# Pressure needed for a chosen volume per atom in Si3Ge2Sn3 (R3m)

This search uses MACE-MPA-0 in MACE to find out at which pressure the volume per atom of Si3Ge2Sn3 (R3m) comes to 25.54 Å³, within 0.04 Å³. Runs can be done only at 0, 0.5, 1, 1.5 and 2 GPa, and at no other settings.

The search opens with a run at 0 GPa. The result is 26.30 Å³.

The value so far is too high. Since pressure lowers the volume per atom, the next run uses 1 GPa, which gives 25.92 Å³.

Using a straight line through the two latest runs, the estimate is about 2.00 GPa. The nearest setting available is 2 GPa. Result: 25.57 Å³.

This result is within tolerance, and the search is done.